The task here is to find the pressure at which the mean nearest-neighbour distance of MnS (wurtzite) comes to 2.339 Å, within 0.009 Å. We answer it by calculation with PBEsol in VASP. Only a discrete set of settings can be examined here, namely 0, 1.5, 3, 4.5 and 6 GPa.

At 0 GPa, the starting point, the result is 2.397 Å. The value so far is too high. Since pressure usually brings the atoms closer together, the next setting lies on the side that corrects this, and it is 1.5 GPa. It gives 2.372 Å. A straight line through the last two runs reaches the target at about 3.5 GPa. The nearest setting available is 3 GPa, which gives 2.343 Å. The result meets the target of 2.339 Å within the tolerance, which ends the search after three runs.